The task is to find the biaxial strain in the (010) plane at which Fe3CoB4 (Pm) has a volume per atom of 7.49 Å³, to within 0.01 Å³, using calculations with MACE-MPA-0 in MACE. Only -3.6, -2.4, -1.2 and 0 % are available as settings for the runs, and any answer must be chosen from among them.

As a starting point we take 0 %, and the result is 7.76 Å³. Since the value is too high and stretching a crystal usually gives it more volume, there is no need to test settings on the other side. The next run, at −1.2 %, produces 7.67 Å³. A linear estimate from the last two runs puts the target at roughly −3.6 %. The nearest setting available is −3.6 %, which gives 7.49 Å³. This result is within the tolerance, which completes the search.